# Selecting from hafnium-doped crystals that contain boron on the basis of change in volume per atom

One at a time, 11 hafnium-doped crystals that contain boron are calculated with PBEsol in VASP 6.6.1 until one shows a change in volume per atom of 2.47 %, within 0.20 %.

The distance to the site's neighbours of each candidate is known from earlier calculations and is listed below.

```
candidate  crystal structure                                                                defect  mean distance to neighbours (Å)
TiCrB4                P6/mmm                                            Hf-doped, cell of 24 atoms                             2.39
YCo4B                 P6/mmm                                            Hf-doped, cell of 36 atoms                             3.01
YB6                    Pm-3m                                            Hf-doped, cell of 56 atoms                             2.98
ThB6                   Pm-3m                                            Hf-doped, cell of 28 atoms                             3.07
VBO3                    R-3c                                            Hf-doped, cell of 40 atoms                             2.07
YMg2B6                  Cmmm                                            Hf-doped, cell of 36 atoms                             2.52
ScCo3B2               P6/mmm                                            Hf-doped, cell of 36 atoms                             2.82
ZrTaB4                P6/mmm                                            Hf-doped, cell of 24 atoms                             2.50
YRu3B2                P6/mmm                                            Hf-doped, cell of 36 atoms                             3.08
NbB2                  P6/mmm  Hf-doped, +1.2% biaxial strain in the (0001) plane, cell of 24 atoms                             2.45
YRh3B                  Pm-3m                                            Hf-doped, cell of 35 atoms                             2.86
```

Among hafnium-doped crystals that contain boron, a larger distance to the site's neighbours has mostly gone with a smaller change in volume per atom in earlier results, and this guides the search.

The search starts with Hf-doped ThB6, which gives 0.13 %. With the result below the target, Hf-doped YMg2B6 is chosen for its smaller distance to the site's neighbours of 2.52 Å. It gives -2.00 %. The result for Hf-doped YMg2B6 went the wrong way, which shows that the distance to the site's neighbours is not the only thing that counts. The search continues from here. Next, because the value is too low, comes Hf-doped TiCrB4, whose distance to the site's neighbours of 2.39 Å is smaller. Its result is 2.59 %. Since this is within the tolerance of the target value, this crystal is the one that was looked for, found after three runs.